## Which of the crystals that contain strontium has the wanted density

The target is a density of 7.54 g/cm³, within 0.10 g/cm³. There are 12 crystals that contain strontium to choose from. Candidates are calculated one by one, using SevenNet-l3i5 in SevenNet 0.13.0. The table below shows the known mean atomic mass of each candidate.

| candidate | structure | mean atomic mass (u) |
|---|---|---|
| BaSrPb2O6 | P4/mmm | 74 |
| SrHf2PbO6 | Pmm2 | 75 |
| BaSrZrHfO6 | P4_2/mmc | 59 |
| Sr2HfMnO6 | P4/mmm | 50 |
| BaSrZr2O6 | Fm-3m | 50 |
| SrHfAl2O6 | P4/mmm | 42 |
| BaSr3Nb2Al2O12 | I4mm | 42 |
| SrGeH2O4 | I-42d | 28 |
| Sr2MnCoO6 | Fm-3m | 39 |
| SrClF | P4/nmm | 47 |
| Sr3Si2P4 | C2/c | 49 |
| Sr2TiSnO6 | P4/mbm | 44 |

Earlier results cover crystals that contain strontium. In them, the density is mostly higher where the mean atomic mass is higher. This helps decide which candidate to try.

The first candidate is BaSrZr2O6. Its density comes out at 5.53 g/cm³.

The result is below the target. A crystal with a higher mean atomic mass is needed. BaSrPb2O6 has a mean atomic mass of 74 u, and it gives 7.55 g/cm³.

The value lies within the tolerance. The crystal we wanted has been found.